This entry searches 8 crystals with the antifluorite structure for one whose band gap is 2.12 eV to within 0.08 eV. Candidates are calculated one after another with PW91, using SIESTA 5.4.2.

Earlier calculations have already provided the volume per atom of every candidate, summarised in the table that follows.

| candidate | volume per atom (Å³) |
|---|---|
| Mg2Ge | 22.35 |
| K2Se | 37.80 |
| Mg2Pb | 27.69 |
| Rb2Se | 42.74 |
| Mg2Sn | 26.54 |
| Al2Pt | 17.82 |
| Ga2Pt | 18.31 |
| Mg2Si | 21.84 |

Earlier results for crystals with the antifluorite structure point to a tendency for the band gap to be larger when the volume per atom is larger, and the search makes use of this.

1. The crystal Al2Pt comes first, and its band gap turns out to be 0.00 eV.
2. To bring the result up, a crystal with a larger volume per atom is needed, and K2Se, with a volume per atom of 37.80 Å³, gives 2.25 eV.
3. To bring the result down, a crystal with a smaller volume per atom is needed, and Mg2Pb, with a volume per atom of 27.69 Å³, gives 0.00 eV.

The search ends here without a match. Taken together, the results so far and the rule that guided the search place the volume per atom of the wanted crystal between 27.69 Å³ and 37.80 Å³, yet none of the untried candidates falls in that range. The closest value found was that of K2Se, at 2.25 eV.